**Search over biaxial strain in the (111) plane for a chosen density of MgO (rock salt)**

We want the biaxial strain in the (111) plane at which MgO (rock salt) has a density of 3.49 g/cm³, to within 0.01 g/cm³. To find it we run rigid-ion Morse in LAMMPS at several settings. Calculations can be done at -1, 0, +1 and +2 %, and at no other setting.

The first run, at 0 %, gives 3.51 g/cm³.

The current result is too high. It helps to recall that stretching a crystal usually lowers its density. Following that, we moved to +2 %, with a result of 3.42 g/cm³.

With the target bracketed by the runs at 0 % and +2 %, +1 % is the natural next choice. It gives 3.46 g/cm³.

Between the neighbouring settings 0 % and +1 % the result passes through 3.49 g/cm³, but neither run lands within the tolerance. The nearest is 0 % with 3.51 g/cm³. A straight line between the two results puts the crossing at about +0.4 %. No setting is found.